Aim: to find which of 10 crystals that contain niobium has a maximum zone-centre phonon frequency without LO shift of 420.71 cm⁻¹, within 20.00 cm⁻¹. The maximum zone-centre phonon frequency without LO shift is calculated with LDA in GPAW, one candidate at a time.

The mean nearest-neighbour distance of each candidate is known from earlier calculations and is listed below.

```
candidate	mean nearest-neighbour distance (Å)
NbSiC2 (P6_3mc)	1.940
NbAlO4 (P2/c)	1.870
NbNiSi (half-Heusler)	2.411
NbSi2 (I4/mmm)	2.657
NbSe2 (CdI2 type)	2.570
NbGaO4 (P2/c)	1.905
Nb2WMo (P2/m)	2.742
TiNbGa2 (Pmmm)	2.738
NbRu (CsCl type)	2.698
NbAlRu2 (P4/mmm)	2.623
```

Within crystals that contain niobium, the mean nearest-neighbour distance and the maximum zone-centre phonon frequency without LO shift have so far tended to move in opposite directions, those with a larger mean nearest-neighbour distance mostly having a lower maximum zone-centre phonon frequency without LO shift. This informs the selection.

1. Nb2WMo is calculated first, giving a maximum zone-centre phonon frequency without LO shift of 267.55 cm⁻¹.
2. Too low. Moving to a smaller mean nearest-neighbour distance, the search takes NbSe2, whose mean nearest-neighbour distance is 2.570 Å, and obtains 311.59 cm⁻¹.
3. Below target. Next: NbSiC2, smaller mean nearest-neighbour distance (1.940 Å). Result: 723.19 cm⁻¹.
4. Estimate (straight line through the last two results): mean nearest-neighbour distance about 2.403 Å. Nearest remaining: NbNiSi (2.411 Å). Result: 314.11 cm⁻¹.

Search concluded without a match. On the results so far and the selection rule, the sought crystal should have a mean nearest-neighbour distance between 1.940 Å and 2.411 Å, yet none of the remaining candidates falls within that interval. The closest value obtained was that of NbNiSi, at 314.11 cm⁻¹.